### Biaxial strain in the (0001) plane as a control on the volume per atom of GaMo2C (P6_3/mmc)

At which biaxial strain in the (0001) plane would the volume per atom of GaMo2C (P6_3/mmc) come to 13.414 Å³, within 0.030 Å³? We answered this with r2SCAN runs in VASP. The search was limited to the settings for which runs were possible, namely -2.4, -1.2, 0, +1.2 and +2.4 %.

The first run, at 0 %, gave 13.276 Å³. The value was too low. Since stretching a crystal usually gives it more volume, the next run used +2.4 %, which gave 13.521 Å³. From a straight line through the last two points, the target lay at about +1.4 %. The run at +1.2 %, the nearest setting, gave 13.398 Å³. It was within the tolerance, so the search stopped there.